# Screening crystals that contain caesium by minimum direct gap

Which crystal, of 10 crystals that contain caesium, reaches a minimum direct gap of 4.76 eV, within 0.20 eV? Candidates are calculated singly with r2SCAN+rVV10 in VASP. The crystal structures were relaxed beforehand with PBE. For every candidate the mean atomic mass is known in advance:

| candidate | mean atomic mass (u) |
|---|---|
| CsRbLi4Cl6 (C2/m) | 38.24 |
| Cs4P3Br3 (Cm) | 86.43 |
| CsRbLi4Br6 (C2/m) | 60.46 |
| Cs2HF (R-3m) | 71.46 |
| Cs2Se3 (Cmc2_1) | 100.55 |
| CsRbLi4I6 (C2/m) | 83.96 |
| Cs2InAuBr6 (Pmn2_1) | 105.70 |
| Cs2NaLaCl6 (Fm-3m) | 64.04 |
| CsAg3O2 (P-3m1) | 81.42 |
| CsMnI3 (P6_3/mmc) | 113.71 |

Earlier results for crystals that contain caesium show that those with a higher mean atomic mass mostly have a smaller minimum direct gap. This guides the choice of candidate.

1. The first candidate is Cs2InAuBr6, with a minimum direct gap of 0.82 eV.
2. The result falls short of the target, so a crystal with a lower mean atomic mass follows. CsRbLi4Br6, with 60.46 u, gives 4.79 eV.

The result lies within the tolerance, so this is the crystal being sought.